The aim is to find the biaxial strain in the (110) plane at which the volume per atom of InAs (zinc blende) reaches 30.806 Å³, within 0.060 Å³. This is determined by calculations with SevenNet-l3i5 in SevenNet. Results may be obtained at 0, +1, +2 and +3 %, but not at intermediate or other settings.

At +1 %, the first run yields 30.026 Å³. At this stage the result was too low. It is known that stretching a crystal usually gives it more volume. Accordingly, the search moved to +2 %, where the calculated value was 30.403 Å³. The straight line through the two most recent points crosses the target at about +3.1 %. A run at +3 %, the nearest available setting, gives 30.801 Å³. As this is within the tolerance of the target value, no further runs were made. The search required three runs.